The aim here is to find the biaxial strain in the (100) plane at which the band gap of Bi2SeO2 (I4/mmm) comes to 0.894 eV, within 0.020 eV. Each step is an HSE06 calculation run in the unnamed code. Calculations are available only at 0, +1, +2 and +3 %, so the answer has to be one of these settings.

Starting at 0 %, we find 1.131 eV. Too high at the outermost setting: the remaining candidates all lie on one side. Moving to +2 %, we obtain 0.944 eV.

From a straight line through the two latest points, the target should lie at roughly +2.5 %. A run at +3 %, the nearest setting to this, yields 0.843 eV. So the search ends without a match. Between +2 % and +3 % the result passes through 0.894 eV, but neither setting lands within the tolerance. The nearer is +2 % (0.944 eV). Interpolating linearly, the target would be met at about +2.5 %.